The aim is to locate the shear strain between [001] and [100] for which the mean nearest-neighbour distance of WSi2 (I4/mmm) comes to 2.5805 Å within 0.0009 Å, using r2SCAN+rVV10 in the unnamed code. The calculations can only be done at 0, +1.8, +3.6 and +5.4 %, not at values in between.

At 0 %, the first result is 2.5868 Å. The first run used the setting at the very end of the range, and its result was too high, so the search continued with the settings on the only side left, beginning with +3.6 %. It gave 2.5782 Å. A linear estimate from the last two results points to roughly +2.6 %. Running at +1.8 %, the nearest setting to that, gives 2.5825 Å. Since +1.8 % and +3.6 % are neighbours and their results fall on either side of 2.5805 Å, there is no setting left between them to try. Neither is within the tolerance, so the best we can report is +1.8 % with 2.5825 Å, along with a linear estimate of about +2.6 % for where the target would be reached.

Here is the full list of runs, in the same order as I went through them above.

| strain (%) | mean nearest-neighbour distance (Å) |
|---|---|
| 0 | 2.5868 |
| 3.6 | 2.5782 |
| 1.8 | 2.5825 |